Using PBEsol in VASP, candidates among 13 crystals with the rock-salt structure are calculated one by one until one has a maximum zone-centre phonon frequency without LO shift within 6 cm⁻¹ of 263 cm⁻¹. The volume per atom of each candidate is known from earlier calculations:

| candidate | volume per atom (Å³) |
|---|---|
| CaO | 13.6 |
| ThC | 18.6 |
| NaF | 12.4 |
| LiF | 8.0 |
| ScSe | 19.7 |
| RbF | 22.1 |
| BeO | 5.9 |
| PrAs | 25.9 |
| SmBi | 33.3 |
| MnS | 15.2 |
| KF | 18.7 |
| AgBr | 22.8 |
| AlAs | 18.1 |

Guide for the choice: in earlier results for crystals with the rock-salt structure, the maximum zone-centre phonon frequency without LO shift is mostly lower where the volume per atom is larger. The first candidate is ScSe, with a maximum zone-centre phonon frequency without LO shift of 246 cm⁻¹. Too low. Next is ThC, chosen for its smaller volume per atom of 18.6 Å³, and it gives 222 cm⁻¹. This is a step in the wrong direction: ThC does not follow the rule of thumb, showing that volume per atom is not the only factor. The search continues. To bring the value up, CaO is taken next, since its volume per atom is smaller (13.6 Å³). The result is 276 cm⁻¹. Drawing a straight line through the last two results gives a volume per atom of about 14.8 Å³ for the target. Next, then, is MnS (15.2 Å³), with 259 cm⁻¹. Here the crystal meets the target of 263 cm⁻¹, and no further candidates need checking.